Films with (110) faces screened for a target ionisation energy

Here the question is which of 10 films with (110) faces reaches an ionisation energy of 6.68 eV within 0.20 eV, answered by calculating one candidate at a time with r2SCAN in the unnamed plane-wave code. Each candidate's band gap has been obtained in earlier calculations. The values are summarised in the following table.

| candidate | crystal structure | film | band gap (eV) |
|---|---|---|---|
| AlN(110) | zinc blende | 4.6 Å | 2.1 |
| NaLuSeS(110) | I4_1md | 11.9 Å | 2.5 |
| Si2N2O(110) | Cmc2_1 | 9.4 Å | 4.2 |
| HfNiGe(110) | half-Heusler | 8.2 Å | 0.2 |
| Na3Bi(110) | Fm-3m | 10.8 Å | 0.2 |
| LiF(110) | rock salt | 4.3 Å | 6.5 |
| BAs(110) | zinc blende | 15.3 Å | 0.5 |
| Cs3AlF6(110) | Fm-3m | 13.0 Å | 5.9 |
| Ba4P2O(110) | Cmce | 6.5 Å | 1.1 |
| TiO2(110) | P4_2/mnm | 9.7 Å | 1.7 |

Among films with (110) faces, a larger band gap has mostly gone with a higher ionisation energy in earlier results, and the choice of candidates follows this trend. First in line is LiF(110), yielding 7.24 eV. As the value is above the target, Cs3AlF6(110) is chosen next for its smaller band gap of 5.9 eV, and it gives 6.79 eV. The search stops with Cs3AlF6(110), which gives 6.79 eV and so meets the target.